Here we search 9 crystals that contain tantalum for a band gap of 4.4 eV. The tolerance is 0.2 eV. We calculate one candidate after the other with HSE06 in VASP. The geometry of each crystal was relaxed earlier, using r2SCAN.

For each candidate we already know the mean atomic mass. The table lists it.

```
candidate	structure	mean atomic mass (u)
TaGaO4	C2/m	52.44
TaNbIn2O8	P2	52.62
Ta2Nb2VN5	P-6m2	66.87
Ta6InSn	Pm-3	164.90
TaNbAsP	Cm	94.94
ScTaGe2O6	Fm-3m	46.72
TaPO5	C2/c	41.70
Ta2Cu3	I4/mmm	110.51
TaNbN2	Pm	75.47
```

Earlier results for crystals that contain tantalum link the two properties the opposite way: a higher mean atomic mass mostly comes with a smaller band gap. This holds for crystals that contain tantalum, and we use it to guide the choice. First candidate: Ta6InSn. Its band gap is 0.0 eV. Too low. The next candidate should have a lower mean atomic mass. We choose TaNbAsP, whose mean atomic mass is 94.94 u, and get 0.0 eV. This is too low, so we go to a crystal with a lower mean atomic mass. That is ScTaGe2O6, with 46.72 u. Its result is 2.8 eV. We are below the target. So we look for a lower mean atomic mass. TaPO5, at 41.70 u, gives 5.2 eV. So far the results point to a window. The wanted crystal should have its mean atomic mass between 41.70 u and 46.72 u. That follows from the data and from the rule we searched by. But no untried candidate sits in that window, so the search closes empty. Closest so far: TaPO5, with 5.2 eV.